The search ran over 13 films that contain titanium, looking for a density of states near the Fermi level of 0.553 states/eV per atom within 0.020 states/eV per atom. Candidates were calculated one after another with PBE in Quantum ESPRESSO.

Earlier calculations had already given us the mean nearest-neighbour distance of all the candidates. They are listed here.

```
candidate        crystal structure                    film  mean nearest-neighbour distance (Å)
Ti3MoN2(100)                  Imm2                   6.3 Å                               2.0098
TiCu(110)                   P4/nmm                   8.8 Å                               2.5609
Ti4CN3(110)                 P4/mmm                   6.4 Å                               2.0671
TiAl(110)                   P4/mmm                  17.9 Å                               2.8032
Zr2Ti2NbN5(100)               C2/m                   4.5 Å                               2.0247
TiSi(100)                     Pnma                  13.1 Å                               2.4677
Ti2PN(11-20)                  R-3m                   6.4 Å                               2.1499
Ti3CN2(001)                   Immm                   9.1 Å                               2.0686
TiNbO4(100)                  I-4m2                   3.9 Å                               1.8835
TiSi2(100)                    Fddd                   7.2 Å                               2.4594
ZrTiSi2(010)                Pmc2_1                  15.5 Å                               2.5324
TiMo2N3(101)                     –  8 Å, Ti at the surface                               1.9566
TiIrO4(010)                   Cmmm                   9.8 Å                               1.9436
```

Earlier results for films that contain titanium showed that those with a larger mean nearest-neighbour distance mostly had a higher density of states near the Fermi level. We used that to guide the choice.

The search began with TiIrO4(010), at 0.525 states/eV per atom. With the result below the target, we chose Zr2Ti2NbN5(100), which had a larger mean nearest-neighbour distance at 2.0247 Å, and got 0.565 states/eV per atom. So this was the crystal we had been looking for.